I search for the pressure that gives MgF2 (rutile) an isotopically pure lattice thermal conductivity at 300 K of 20.72 W/(m K) (tolerance 0.03 W/(m K)), calculating with PET-OMat-S in UPET 0.3.1. My calculations are restricted to 0, 2, 4 and 6 GPa, so the answer has to come from those runs.

I start at 0 GPa, which gives 18.08 W/(m K).

My first run was at one end of the range of settings, and its value came out too low. That leaves only settings on one side, so I ran 2 GPa next. It gives 19.78 W/(m K).

From a straight line through the last two runs the target should lie at about 3.1 GPa. At 4 GPa, the closest I can use, I get 20.67 W/(m K).

Still short of the target in the same direction, so next is 6 GPa. Result: 20.74 W/(m K).

6 GPa meets the target: 20.74 W/(m K), after four runs.

I list the runs above again in the table, in the order in which they were made.

```
pressure (GPa)	lattice thermal conductivity at 300 K, single isotopes (W/(m K))
0	18.08
2	19.78
4	20.67
6	20.74
```